**Finding a crystal with a chosen maximum zone-centre phonon frequency without LO shift among crystals that contain tungsten**

Which of 9 crystals that contain tungsten has a maximum zone-centre phonon frequency without LO shift of 446.85 cm⁻¹, within 7.00 cm⁻¹? I calculate the maximum zone-centre phonon frequency without LO shift candidate by candidate with r2SCAN+D3(BJ) in VASP. Before starting, I collect the known mean nearest-neighbour distance of each candidate from earlier calculations in a table.

```
candidate	structure	mean nearest-neighbour distance (Å)
WSeS	P6_3mc	2.449
W2MoS6	P3m1	2.404
WS2	P6_3/mmc	2.405
W2Te2SeS	P3m1	2.561
WO2	R3m	2.041
WTeSe	P-3m1	2.601
WSe2	P6_3/mmc	2.530
WMoS4	P-6m2	2.403
W2Mo2Se3S5	P3m1	2.436
```

In earlier results for crystals that contain tungsten, the ones with a larger mean nearest-neighbour distance have mostly shown a lower maximum zone-centre phonon frequency without LO shift. This guides which candidate I try next.

Run 1: W2Te2SeS, with a maximum zone-centre phonon frequency without LO shift of 395.48 cm⁻¹. The value is below the target. I move to WSe2, whose mean nearest-neighbour distance is smaller (2.530 Å), and obtain 310.86 cm⁻¹. With WSe2, the value moved away from the target. This shows that the mean nearest-neighbour distance is not the only thing that counts. I continue. With the result below the target, I go to a smaller mean nearest-neighbour distance and calculate WMoS4 (2.403 Å). It gives 474.07 cm⁻¹. From a straight line through the previous two points, I expect the target at a mean nearest-neighbour distance of roughly 2.424 Å. I calculate W2Mo2Se3S5 (2.436 Å), the nearest one left, and obtain 449.28 cm⁻¹. With this crystal the target is met, and I end the search after four runs.